At which biaxial strain in the (0001) plane does the volume per atom of SiC2 (P3m1) come to 8.73 Å³, within 0.03 Å³? PBE calculations in SIESTA were used to find out. Runs were possible only at -3.6, -2.4, -1.2 and 0 %.

The search started at 0 %, which gave 9.13 Å³.
The last result was too high. The next setting, −1.2 %, was chosen on the side indicated by the fact that stretching a crystal usually gives it more volume. It gave 8.93 Å³.
A straight line through the last two runs reached the target at about −2.4 %. The nearest available setting was −2.4 %, which gave 8.74 Å³.
That value lay within the tolerance, and the search was closed.

A complete log of the runs, in order of execution, follows.

| strain (%) | volume per atom (Å³) |
|---|---|
| 0 | 9.13 |
| −1.2 | 8.93 |
| −2.4 | 8.74 |